Value of pressure giving a required change in volume per atom for KCdI3 (cubic perovskite)

At which pressure does the change in volume per atom of KCdI3 (cubic perovskite) reach -6.91 %, within 0.60 %? Calculations with PBEsol in VASP answer this. No settings other than 2, 4, 6 and 8 GPa are available for runs.

A first run at 4 GPa yields -11.97 %. Too low, with no direction known from one run. A second run at 8 GPa yields -18.82 %.

A straight line through the last two runs reaches the target at about 1.0 GPa. The nearest available setting, 2 GPa, gives -7.02 %. That is close enough to the target, so the search stops here.